## Matching a wanted density of states near the Fermi level across films that contain niobium

Which of 11 films that contain niobium has a density of states near the Fermi level of 1.10 states/eV per atom within 0.03 states/eV per atom? Density of states near the Fermi level is calculated one candidate at a time with PBEsol in Quantum ESPRESSO 7.5.

From previous calculations, the candidates have the following mean nearest-neighbour distances:

```
candidate         crystal structure                    film  mean nearest-neighbour distance (Å)
TaNb2N3(010)                     Cm                   4.4 Å                                2.092
NbW(100)                       Cmmm                   6.4 Å                                2.644
TaNbCN(11-20)                   R3m                   9.4 Å                                2.100
TiNbN2(11-20)                 P-6m2                   7.3 Å                                2.057
TiNbSi2(010)                   Immm                   4.5 Å                                2.573
NbVS4(010)                     Cmmm                  12.4 Å                                2.300
ZrNb3C2N2(11-20)               P3m1                   6.1 Å                                2.087
NbV2Pt2Si(110)                    –  8 Å, Nb at the surface                                2.485
HfNbCN(11-20)                 P-6m2                   5.6 Å                                2.100
Nb2CrCN2(001)                  Immm                  18.4 Å                                2.089
ZrNbN2(11-20)                 P-6m2                   9.1 Å                                2.133
```

In earlier results for films that contain niobium, mean nearest-neighbour distances and densities of states near the Fermi level mostly rise together: a larger mean nearest-neighbour distance usually means a higher density of states near the Fermi level. This guides the choice.

Starting with TaNbCN(11-20): density of states near the Fermi level 0.45 states/eV per atom. Since the target is undershot, the next candidate is NbV2Pt2Si(110), whose mean nearest-neighbour distance is larger at 2.485 Å, and it returns 1.09 states/eV per atom. Close enough to 1.10 states/eV per atom, so this is the crystal sought.